## Finding a crystal with a set minimum direct gap among crystals that contain aluminium

Goal: find among 10 crystals that contain aluminium a crystal whose minimum direct gap is 3.0 eV, within 0.1 eV. Each candidate was calculated separately with LAK in VASP. Before these calculations, all structures had already been relaxed with r2SCAN. For each candidate, the mean atomic mass was known beforehand:

| candidate | structure | mean atomic mass (u) |
|---|---|---|
| Al5InSb6 | P3m1 | 82 |
| AlInCdTe4 | I-4 | 109 |
| Sc2AlGaN4 | P3m1 | 30 |
| Al4SbP2N | P-4m2 | 38 |
| ScAlBi2O6 | P4/mmm | 59 |
| Sc2Al3InCd3O12 | Cm | 39 |
| Al2GaInN4 | Cm | 37 |
| LiAlPb2O6 | P-31m | 54 |
| AlN | zinc blende | 20 |
| Al4GaSb5 | Imm2 | 79 |

We used a trend from earlier results for crystals that contain aluminium: those with a higher mean atomic mass mostly have a smaller minimum direct gap. The search began with ScAlBi2O6. Its minimum direct gap was 1.8 eV. This was too low, so a crystal with a lower mean atomic mass came next: Al2GaInN4, whose mean atomic mass is 37 u. It gave 2.7 eV. The last two results, on a straight line, pointed to a mean atomic mass of about 30 u. Among those left, Sc2AlGaN4 (30 u) was nearest. Its result was 3.6 eV. Between 30 u and 37 u was where the mean atomic mass of the wanted crystal should have been, according to the search rule and the results collected. When the search ended, no candidate left untried had a mean atomic mass in that range. The result nearest to it came from Al2GaInN4, at 2.7 eV.